Finding the strain along [111] under uniaxial stress that gives ZnTe (zinc blende) a chosen density

Using PBEsol in Quantum ESPRESSO 7.5, we search for the strain along [111] under uniaxial stress at which the density of ZnTe (zinc blende) comes to 5.71 g/cm³, allowing a deviation of 0.01 g/cm³. The calculations cover only the settings 0, +1, +2 and +3 %.

At 0 %, the starting point, the calculation yields 5.75 g/cm³. So far the value is too high. Given that stretching a crystal usually lowers its density, the search turns to +1 %, where the calculation yields 5.71 g/cm³. This meets the target 5.71 g/cm³ within the tolerance and ends the search after two runs.